Choice of pressure for a set lattice parameter a of SrSnPb2 (P4/mmm)

This entry seeks the pressure at which SrSnPb2 (P4/mmm) has a lattice parameter a of 4.973 Å. A deviation of 0.004 Å is accepted. The runs use PBE in Quantum ESPRESSO. The permitted settings are 0, 0.5, 1 and 1.5 GPa. Runs at other settings are not possible.

Starting at 0 GPa gives a value of 4.986 Å. The value so far is too high. It is known that pressure usually shortens the lattice parameters. The next setting is chosen on the side this points to. That setting is 1 GPa. It gives 4.945 Å. Drawing a straight line through the last two results gives about 0.32 GPa. The closest setting available is 0.5 GPa. It yields 4.965 Å. The settings 0 GPa and 0.5 GPa are neighbours among those available. The target of 4.973 Å lies between their results. Neither result is within the tolerance. The closer of the two is 0.5 GPa, with 4.965 Å. A straight line between the two results reaches the target at about 0.31 GPa.

The following table records each run described above, from first to last.

| pressure (GPa) | a (Å) |
|---|---|
| 0 | 4.986 |
| 1 | 4.945 |
| 0.5 | 4.965 |